Biaxial strain in the (0001) plane and the volume per atom of Al3As2P (P3m1)

We seek the biaxial strain in the (0001) plane at which Al3As2P (P3m1) has a volume per atom of 22.19 Å³, within 0.07 Å³. The answer comes from GFN1-xTB calculations in tblite. The calculations can be done at -2.4, -1.2, 0, +1.2 and +2.4 % only.

The first run, at +1.2 %, gives 21.87 Å³. The current result is too low. Because stretching a crystal usually gives it more volume, the search turned to +2.4 %, which gave 22.23 Å³. This is within the tolerance, and the search ends. Between the runs, the value should equal 22.19 Å³ at about +2.27 %.